# Volume per atom of Mn2GaPt (Pmmm) as a function of strain along [010] under uniaxial stress

We seek the strain along [010] under uniaxial stress that brings the volume per atom of Mn2GaPt (Pmmm) to 13.63 Å³, within 0.01 Å³, using PBEsol calculations in VASP. Restriction: the setting is limited to -2, -1, 0, +1 and +2 %.

First run, at 0 %: 13.54 Å³. The value so far is too low. Since stretching a crystal usually gives it more volume, the next setting is +2 %, on the side this indicates. It gives 13.63 Å³. This is close enough to the target, and the search ends here after two runs.